Which of 11 crystals that contain chlorine has a band gap of 1.4 eV, within 0.1 eV? We calculate the band gap one candidate at a time with PBE in Quantum ESPRESSO.

Earlier calculations give the formation energy of each candidate. They are listed below.

```
candidate            formation energy (eV/atom)
YTl2AuCl6 (Fm-3m)                        -1.305
Rb6IClO2 (P4/mmm)                        -1.275
K3Mo2Cl9 (P6_3/mmc)                      -1.415
AlTlCl4 (I4/mcm)                         -1.300
Li2ClF (P4/mmm)                          -2.256
Zn2SnPCl3 (P4/mmm)                       -0.577
ScAlCl6 (R-3)                            -1.764
K2ReCl6 (Fm-3m)                          -1.327
KNaLi2I2Cl2 (R3m)                        -1.574
LaCuSbCl (R3m)                           -0.681
Cs2InBiCl6 (Fm-3m)                       -1.465
```

For crystals that contain chlorine, those with a higher formation energy mostly have a smaller band gap. We use this to choose the next candidate.

1. We calculate Li2ClF first and get 6.6 eV.
2. Too high. Next is Rb6IClO2, whose formation energy is higher, at -1.275 eV/atom. The result is 0.5 eV.
3. The linear estimate is a formation energy of about -1.420 eV/atom. The closest remaining candidate is K3Mo2Cl9, at -1.415 eV/atom, which gives 0.9 eV.
4. Fitting a straight line to the last two results points to about -1.590 eV/atom in formation energy. Among those left, KNaLi2I2Cl2 is nearest with -1.574 eV/atom. Its result is 3.4 eV.
5. A line through the last two points suggests a formation energy of roughly -1.447 eV/atom. Among those left, Cs2InBiCl6 is closest at -1.465 eV/atom and gives 1.4 eV.

That matches 1.4 eV. The search ends after five runs.